# Adjusting biaxial strain in the (0001) plane to reach a target volume per atom in Cr2WMoN4 (P3m1)

We want the biaxial strain in the (0001) plane at which Cr2WMoN4 (P3m1) has a volume per atom of 9.14 Å³, with a tolerance of 0.03 Å³. Each run is a PET-OMat-S calculation in UPET. The available settings are -3.6, -2.4, -1.2 and 0 %. Values between them cannot be run.

The first run, at 0 %, gives 9.30 Å³. The next run uses -1.2 % and gives 9.12 Å³. This choice follows from two facts: the value so far is too high, and stretching a crystal usually gives it more volume. The target is reached at -1.2 %, where the result is 9.12 Å³. This required two runs. If we interpolate between the runs, the setting for exactly 9.14 Å³ is about -1.07 %.